Identification of a crystal with a given product of resistivity and mean free path among crystals with the Heusler structure that contain aluminium

The question considered here is which of 10 crystals with the Heusler structure that contain aluminium has a product of resistivity and mean free path of 8.999 ×10⁻¹⁶ Ω m², within 0.500 ×10⁻¹⁶ Ω m². The product of resistivity and mean free path is calculated for one candidate at a time with PBEsol in GPAW.

The Fermi velocity of each candidate, known from earlier calculations, is listed in the table below.

| candidate | mean Fermi velocity (×10⁵ m/s) |
|---|---|
| LiY2Al | 2.32 |
| TiNbAl2 | 3.29 |
| AlCu2Ag | 12.53 |
| LiAlAg2 | 12.22 |
| LiAl2Ir | 7.79 |
| Al2PtIr | 5.16 |
| Al2RhIr | 4.43 |
| Al2CuIr | 8.15 |
| Ca2LiAl | 3.51 |
| LiAl2Pd | 10.71 |

Within crystals with the Heusler structure that contain aluminium, earlier calculations show that a smaller product of resistivity and mean free path mostly accompanies a higher Fermi velocity. Candidates are chosen with this in mind. LiAl2Pd is calculated first and gives 10.761 ×10⁻¹⁶ Ω m². A higher Fermi velocity is called for, as the last value was too high. For LiAlAg2, with a Fermi velocity of 12.22 ×10⁵ m/s, the calculation gives 8.688 ×10⁻¹⁶ Ω m². Its value lies within the tolerance, and this crystal is accordingly the one that was sought. The search required two runs.